Our aim is to tune the strain along [100] under uniaxial stress until the density of HfTiO4 (P2_1/c) equals 7.02 g/cm³ within 0.01 g/cm³, with every step computed using PBEsol in the unnamed plane-wave code. The calculations, however, can only be carried out at -2, -1, 0, +1 and +2 %, and at no other settings.

Starting at 0 %, we obtain 7.07 g/cm³. The result up to this point is too high. It is known that stretching a crystal usually lowers its density, so the setting has to be shifted accordingly, and with +1 % the calculation gives 7.04 g/cm³.

If the last two results are joined by a straight line, the target falls at about +1.7 %. The closest setting on offer is +2 %, which gives 7.02 g/cm³. Since this is within the tolerance, no further runs are needed, and the search ends after three runs.

The table below lists all of the runs described above, in the order in which they were made.

| strain (%) | density (g/cm³) |
|---|---|
| 0 | 7.07 |
| 1 | 7.04 |
| 2 | 7.02 |